**Selection among crystals that contain cadmium by Young's modulus**

Which of 15 crystals that contain cadmium has a Young's modulus of 47 GPa, within 2 GPa? The Young's modulus is calculated with SevenNet-l3i5 in SevenNet, one candidate at a time. Earlier calculations give the following values of mean nearest-neighbour distance for the candidates.

| candidate | structure | mean nearest-neighbour distance (Å) |
|---|---|---|
| ScAlCdTe4 | I-4 | 2.714 |
| ZrCdCu2Se4 | I-42m | 2.507 |
| CdAuP3 | C2/m | 2.329 |
| MgCd3Se2S2 | R3m | 2.591 |
| Zn3CdS3O | Amm2 | 2.245 |
| CdCu2SiSe2S2 | Fmm2 | 2.297 |
| MgZnCd4N4 | P4/nmm | 2.111 |
| Zn2CdHg3Se6 | P3m1 | 2.602 |
| Ba2CdHgO4 | P4/mmm | 2.265 |
| Al2GaCd3Bi3Te3 | Cm | 2.775 |
| MgZn2Cd2Te5 | Imm2 | 2.753 |
| CdPbF4 | P4/mmm | 2.449 |
| ThCdSe3 | Cmcm | 2.854 |
| Mn2ZnCdO4 | P4/mmm | 2.268 |
| ZnCd2S3 | I-4m2 | 2.474 |

For crystals that contain cadmium, earlier results suggest that a larger mean nearest-neighbour distance usually comes with a lower Young's modulus, so the choice follows that trend.

The calculation for ZrCdCu2Se4, the first candidate, gives a Young's modulus of 31 GPa. The result is below the target. The next candidate should have a smaller mean nearest-neighbour distance, and CdAuP3 (mean nearest-neighbour distance 2.329 Å) gives 38 GPa. The last value is too low. Choosing a smaller mean nearest-neighbour distance leads to Ba2CdHgO4, with a mean nearest-neighbour distance of 2.265 Å, which gives 41 GPa. From a linear estimate, the target corresponds to a mean nearest-neighbour distance of roughly 2.137 Å. We therefore calculate MgZnCd4N4, whose mean nearest-neighbour distance of 2.111 Å is nearest to this, and obtain 68 GPa. The last two points, taken on a straight line, give about 2.231 Å as the mean nearest-neighbour distance for the target. The nearest remaining crystal is Zn3CdS3O, at 2.245 Å, and it yields 46 GPa. Since this value is within the tolerance of the target, the crystal is the one sought, found after five runs.